**Finding the pressure that gives BaZrSe3 (P6_3/mmc) a set mean nearest-neighbour distance**

We calculate the mean nearest-neighbour distance of BaZrSe3 (P6_3/mmc) with PBE in VASP 6.6.1 at several values of the pressure until it equals 2.858 Å within 0.002 Å. The calculations can be run at 0, 1, 2 and 3 GPa and at no other setting.

The first run, at 0 GPa, gives 2.882 Å. Because pressure usually brings the atoms closer together, a value that is too high calls for 1 GPa. Result: 2.869 Å.

A linear estimate puts the target at about 1.8 GPa, so 2 GPa is next and gives 2.857 Å. This matches 2.858 Å within the tolerance. The search ends after three runs.